### Finding the pressure that sets the mean nearest-neighbour distance of SnO2 (rutile)

Which pressure gives SnO2 (rutile) a mean nearest-neighbour distance of 2.0408 Å, within 0.0010 Å? Runs with PBEsol in Quantum ESPRESSO are used to find it. Runs are available only at 0, 1.5, 3 and 6 GPa.

At 0 GPa, the first run gives 2.0693 Å. So far the result is too high. Because pressure usually brings the atoms closer together, the search moved to 1.5 GPa. That run gave 2.0617 Å. From a straight line through the last two runs, the target lies at about 5.6 GPa. At 6 GPa, the nearest setting, the result is 2.0411 Å. This is within the tolerance of the target, so the search stops.